This search goes through 12 crystals of space group Imma, one at a time, until one shows an effective electron mass of 0.337 mₑ within 0.020 mₑ. Method: PBE in VASP.

The candidates, with band gap as known from earlier calculations:

| candidate | band gap (eV) |
|---|---|
| Y2TaBiO7 | 2.177 |
| RbNa3F4 | 4.763 |
| Zr2SnN4 | 1.254 |
| ZrSnS4 | 0.306 |
| MgAlInO4 | 2.562 |
| BaSrF4 | 6.314 |
| PtSnSe4 | 0.352 |
| LaGaO3 | 3.145 |
| CaZrO3 | 3.605 |
| GeSnBi2O7 | 2.602 |
| Ge2SnN4 | 0.476 |
| Y2ZrHfO7 | 3.064 |

The choice follows earlier results for crystals of space group Imma: those with a larger band gap mostly have a larger effective electron mass as well. The search begins with GeSnBi2O7, whose effective electron mass is 0.628 mₑ. That is too high, so the next candidate should have a smaller band gap: ZrSnS4, with 0.306 eV, which gives 0.209 mₑ. A linear estimate from the last two results points to a band gap near 1.007 eV. The closest remaining candidate is Zr2SnN4, at 1.254 eV, which gives 0.327 mₑ. Found after three runs: this crystal is within the tolerance of the target value.